Which strain along [1-100] under uniaxial stress gives VB2 (P6/mmm) the wanted mean nearest-neighbour distance

The task is to find the strain along [1-100] under uniaxial stress that brings the mean nearest-neighbour distance of VB2 (P6/mmm) to 1.899 Å within 0.001 Å. I use PBEsol in CP2K 2026.2 for each run. Only the following settings can be computed: -1.6, -0.8, 0, +0.8 and +1.6 %.

Starting at 0 %, I get 1.910 Å.

The result is too high. I know that stretching a crystal usually moves its atoms apart, so the next setting is -1.6 %. It gives 1.890 Å.

From the last two points, a straight line gives roughly -0.88 %. The closest setting I can use is -0.8 %, and it gives 1.900 Å.

With this I have met the target of 1.899 Å after three runs.